Question: at which share of C replaced by Si does the mean nearest-neighbour distance of C (diamond) reach 2.371 Å, within 0.040 Å? We answer this with MS2 calculations in GPAW 26.7.0. The list of possible settings is fixed: 0, 25, 50, 87.5 and 100 %. Runs at other settings are not possible.

The first run, at 0 %, gives 1.538 Å. Run one sat at the edge of the available settings. The value it gave was too low. So the search can only move one way from here. Next up is 50 %, which gives 1.890 Å.

Right direction, too short a step. A run at 87.5 % gives 2.131 Å. We moved in the right direction but fell short. So we go on to 100 %. The result is 2.354 Å. That is close enough to 2.371 Å. We stop after four runs.